# Finding the uniaxial strain along x at which WC (P-6m2) reaches a target volume per atom

At which uniaxial strain along x does the volume per atom of WC (P-6m2) come to 10.52 Å³, within 0.02 Å³? This was determined from r2SCAN calculations in the unnamed plane-wave code. Only the settings 0, +0.5, +1, +1.5, +2, +2.5 and +3 % are accessible in the present set of runs.

At 0 %, the initial calculation yields 10.42 Å³. At this stage the result was too low. It is known that stretching a crystal usually gives it more volume, so +1.5 % was chosen next, giving 10.57 Å³. The linear estimate from the last two runs is about +1.00 %. Choosing the nearest setting, +1 %, gives 10.52 Å³. This lies within the tolerance, and the search for 10.52 Å³ ended after three runs.

A full record of the runs, kept in the order of execution, is given in the table below.

| strain (%) | volume per atom (Å³) |
|---|---|
| 0 | 10.42 |
| 1.5 | 10.57 |
| 1 | 10.52 |